## Setting the mean nearest-neighbour distance of In2SeS (P-6m2) by means of biaxial strain in the (0001) plane

Runs with rev-vdW-DF2 in Quantum ESPRESSO 7.5 are used to find the biaxial strain in the (0001) plane at which In2SeS (P-6m2) reaches a mean nearest-neighbour distance of 2.622 Å. A deviation of up to 0.001 Å is accepted. Calculations are available only at -1, 0, +1 and +2 %.

At 0 %, the first run gives 2.603 Å. A result that is too low calls for a change of setting. The change is chosen because stretching a crystal usually moves its atoms apart. +2 % is taken next. It yields 2.622 Å. This is within the tolerance. The search ends here.